## Finding the pressure at which BaSrTa2O6 (Amm2) reaches a target volume per atom

Using the unnamed code with PBE, runs at several settings were made to find the pressure at which the volume per atom of BaSrTa2O6 (Amm2) is 13.0 Å³, within 0.1 Å³. Only the settings 0, 4, 8 and 16 GPa were available for the runs.

I started with a run at 0 GPa, which gives 13.7 Å³. It is known that pressure lowers the volume per atom. As the current value was too high, this pointed towards 8 GPa, and that run returned 13.0 Å³. This is close enough to the target of 13.0 Å³, so the search ended after two runs.